**Share of Nb replaced by W as a control on the lattice parameter c of TaNb3CN3 (P4mm)**

For TaNb3CN3 (P4mm), the question is which share of Nb replaced by W yields a lattice parameter c of 8.9530 Å within 0.0400 Å. Calculations with LDA, carried out in VASP, provide the answer. No settings other than 0, 16.7, 66.7, 83.3 and 100 % were considered in the runs.

The first run, at 100 %, gives 9.4049 Å. With the extreme setting already giving too high a value, the search can only proceed in one direction. The next run therefore uses 83.3 %, and the value it gives is 9.1873 Å. A straight line through the last two runs reaches the target at about 65 %. The nearest available setting is 66.7 %, which gives 9.0502 Å. That moved toward the target without reaching it. Continuing in the same direction to 16.7 % gives 8.8711 Å. It is not possible to reach 8.9530 Å within the tolerance with the available settings. The two neighbouring settings 16.7 % and 66.7 % give results on either side of it, the closer being 16.7 % at 8.8711 Å. Taking a straight line between them, the target would correspond to about 40 %.